For WSnO5 (I4mm), the pressure was sought at which the calculated lattice parameter c equals 9.0806 Å within 0.0300 Å. All runs used MACE-MPA-0 in MACE 0.3.16. Runs are restricted to 0, 2, 4 and 8 GPa.

The first run, at 0 GPa, gives 9.3896 Å. Because pressure usually shortens the lattice parameters, a result that is too high points to 2 GPa as the next setting. That run gives 9.2345 Å.

The linear estimate based on the last two runs is about 4.0 GPa. Running at the nearest available setting, 4 GPa, yields 9.0874 Å. Since this is within the tolerance, no further runs are needed, and the search is complete after three runs.

The table below collects every run from the preceding text, in the order of execution.

```json
[
  {"pressure (GPa)": 0, "c (Å)": 9.3896},
  {"pressure (GPa)": 2, "c (Å)": 9.2345},
  {"pressure (GPa)": 4, "c (Å)": 9.0874}
]
```